Using the unnamed code with HISS+SOC, we search for the pressure at which the lattice parameter b of W4Si3Ge5 (Imm2) equals 9.0372 Å within 0.0090 Å. The runs are restricted to 0, 5, 10 and 15 GPa, and no other settings can be used.

The first calculation is made at 0 GPa and gives 9.2247 Å.

The current value is too high, and pressure usually shortens the lattice parameters. This points towards 5 GPa, where the result is 9.1567 Å.

A straight line through the last two runs reaches the target at about 13.8 GPa. The nearest available setting is 15 GPa, which gives 9.0375 Å.

That is within the tolerance, so the search finishes after three runs.